**Finding the share of P replaced by As at which AlP (wurtzite) reaches a set bulk modulus**

For AlP (wurtzite), find the share of P replaced by As at which the bulk modulus comes to 80.0 GPa within 0.7 GPa. Each run is a calculation with r2SCAN+D3(BJ)-ATM in the unnamed code. Runs can be done only at 0, 33.3, 66.7, 83.3 and 100 %.

At 66.7 %, the first run gives 82.6 GPa.

Too high so far. A second run at 83.3 %, needed to see the direction, gives 80.2 GPa.

That result is close enough to the target of 80.0 GPa, and the search stops after two runs.